Finding the pressure that gives HfPtTe2Se2 (P2/m) its wanted lattice parameter b

For HfPtTe2Se2 (P2/m), we search for the pressure that brings the lattice parameter b to 3.820 Å, within 0.004 Å. Each run uses r2SCAN+D3(BJ) in VASP. The available runs use 0, 1, 2 and 4 GPa, and nothing lies in between.

The first run, at 0 GPa, gives 3.837 Å. At this point the value is too high. The next run uses 2 GPa, because pressure usually shortens the lattice parameters, and it gives 3.802 Å.

From a straight line through the last two points, the target lies at about 1.0 GPa. The nearest setting, 1 GPa, gives 3.818 Å. With this value inside the tolerance, no further run is needed.

The following table collects all the runs from this section in the order of calculation.

| pressure (GPa) | b (Å) |
|---|---|
| 0 | 3.837 |
| 2 | 3.802 |
| 1 | 3.818 |